A volume per atom of 15.9 Å³, within 0.2 Å³, is sought among 13 crystals that contain tantalum. The volume per atom of each candidate is obtained separately from a PBEsol calculation in Quantum ESPRESSO. The following table lists the candidates with the mean atomic mass of each, taken as known.

| candidate | structure | mean atomic mass (u) |
|---|---|---|
| TaSnC2 | P-4m2 | 81 |
| TiTaC | P3m1 | 80 |
| TaTlPt | half-Heusler | 193 |
| TaNbN2 | P-3m1 | 75 |
| ZrTaNbRu3 | P4mm | 111 |
| Ta2Nb2N5 | Cm | 69 |
| Ta5NbN6 | P-62m | 90 |
| ZrTaPC | P4/mmm | 79 |
| Ta4N | Pm-3m | 148 |
| TaAsO4 | Cmmm | 53 |
| TaNb3N4 | C2/m | 64 |
| TaCuW2 | P4mm | 153 |
| RbTaO3 | cubic perovskite | 63 |

Within crystals that contain tantalum, previous results suggest that a higher mean atomic mass usually comes with a larger volume per atom, so the mean atomic mass serves as a guide.

The search opens with TaAsO4, for which the result is 12.0 Å³. Since the result lies below the target, the next candidate should have a higher mean atomic mass. The crystal ZrTaNbRu3, with 111 u, gives 16.0 Å³. This meets the target of 15.9 Å³ within the tolerance, so this crystal is the match, after two runs.